**Matching a wanted minimum direct gap among crystals of four elements**

I had 11 crystals of four elements and wanted one with a minimum direct gap of 4.51 eV, give or take 0.10 eV. Using HSE06@PBE in GPAW, I calculated the minimum direct gap for one candidate after another. The structures themselves come from an earlier relaxation with PBE.

The mean atomic mass is already known for all candidates, as listed here:

```
candidate,mean atomic mass (u)
NaNbBi2O6 (P4mm),63
Mg2ZnCdSe4 (Pm),68
NaMgBO3 (C2/c),18
SnPbTeSe (R3m),133
LiMg6GaO8 (P4/mmm),22
LuAlSi2O7 (C2/m),34
HfSiGe2O8 (P2),40
AlGa5As3P3 (Pm),58
CaCdSn2O6 (R3),49
Mg3Zn2Be3S8 (C2/m),30
BaPbCl2F2 (R-3m),76
```

Among crystals of four elements, earlier results suggest that a higher mean atomic mass mostly goes with a smaller minimum direct gap. That gave me a way to choose.

The first candidate is NaNbBi2O6, and its minimum direct gap comes out as 3.00 eV. That is too low, so next comes a crystal with a lower mean atomic mass: LuAlSi2O7, with 34 u. It gives 6.67 eV. A straight line through the last two results puts the target at a mean atomic mass of about 51 u. Of the remaining candidates, CaCdSn2O6 comes nearest (49 u), and it gives 3.27 eV. Fitting a straight line to the last two results suggests a mean atomic mass of about 44 u. The nearest remaining candidate, HfSiGe2O8 with 40 u, gives 4.49 eV. So this is the crystal the search was meant to find.